Here we search for the pressure at which the mean nearest-neighbour distance of ZrTaSiC (R3m) equals 2.3082 Å to within 0.0010 Å, using PBEsol in SIESTA. The workflow supports runs at 0, 3, 6 and 9 GPa and at no other settings.

We start at 0 GPa, which gives 2.3372 Å. With the value too high at this point, the physics helps: pressure usually brings the atoms closer together. Following that, the next setting is 6 GPa, which gave 2.3175 Å. Following a straight line through the last two runs, the target falls at about 8.8 GPa. So the next run is at 9 GPa, the nearest available setting, giving 2.3086 Å. This is close enough to the target of 2.3082 Å, and the search ends after three runs.